The question is at which biaxial strain in the (001) plane the strain normal to the plane of TiSiO4 (Cmmm) reaches 1.23 %, within 0.10 %. Calculations with rigid-ion Morse in LAMMPS 22 Jul 2025 answer it. Runs are possible only at the following settings: -1.5, -0.75, +0.75 and +1.5 %.

The search starts at +1.5 %. The result is -1.08 %. The last result was too low. It follows from physics that a crystal that is stretched in a plane usually gets thinner across it. The search accordingly proceeds to -0.75 %. The run gives 0.59 %. A linear estimate from the last two runs gives about -1.61 %. The closest setting available is -1.5 %. The run there gives 1.21 %. This value is within the tolerance around the target of 1.23 %. The search is complete after three runs.